Target: a band gap of 2.8 eV for C (diamond), within 0.1 eV. Calculations with LDA in GPAW search over thickness of a hydrogen-capped film with (110) faces. The geometries come from an earlier relaxation with r2SCAN. Runs can be made at 3.8, 8.8, 13.8 and 18.9 Å and at no other settings.

Run one: 18.9 Å, with 2.0 eV. The first run sat at the edge of the settings and fell short. Only one side is left to try. 8.8 Å comes next and yields 2.2 eV.

Going further in the same direction, to 3.8 Å, gives 2.8 eV. That is close enough to 2.8 eV, within tolerance, so no further run is made.